Using VASP with PBEsol, we search for the strain along [110] under uniaxial stress at which the mean nearest-neighbour distance of GaN (zinc blende) equals 1.9409 Å within 0.0008 Å. The set of available settings is limited to -1.6, -0.8, 0, +0.8 and +1.6 %.

The first calculation is made at 0 % and gives 1.9470 Å.

The value so far is too high. Since stretching a crystal usually moves its atoms apart, the next setting should be -0.8 %, which gives 1.9426 Å.

Not far enough yet, so the next run goes further, to -1.6 %. The result is 1.9384 Å.

Between -1.6 % and -0.8 % the result passes through 1.9409 Å, but neither setting gives a value within the tolerance. The nearer one is -0.8 %, with 1.9426 Å. On a straight line between the two results, the target would sit at approximately -1.12 %.